### Screening crystals of space group R-3c for a target minimum direct gap

To find which of 15 crystals of space group R-3c came to a minimum direct gap of 4.699 eV, within 0.200 eV, candidates were calculated singly in GPAW with PW91. The geometries used here came from an earlier relaxation with PBEsol.

The mean atomic mass was already known for each candidate and is listed below.

| candidate | mean atomic mass (u) |
|---|---|
| LiAsO3 | 25.97 |
| LiZn3SbO6 | 38.26 |
| YAlO3 | 32.78 |
| CaCO3 | 20.02 |
| AlF3 | 20.99 |
| ScF3 | 25.49 |
| ZnCO3 | 25.08 |
| AlGaO3 | 28.94 |
| AlInO3 | 37.96 |
| GaF3 | 31.68 |
| Zn3AgSbO6 | 47.43 |
| InF3 | 42.95 |
| YAlSe3 | 70.56 |
| MgCO3 | 16.86 |
| In2O3 | 55.53 |

The search was guided by a trend seen earlier for crystals of space group R-3c: where the mean atomic mass was higher, the minimum direct gap was mostly smaller.

MgCO3 was calculated first. Its minimum direct gap was 5.672 eV. Since the value exceeded the target, the next candidate was ZnCO3, with a higher mean atomic mass of 25.08 u. Its result was 4.662 eV. The crystal therefore met the requirement, and the search stopped here.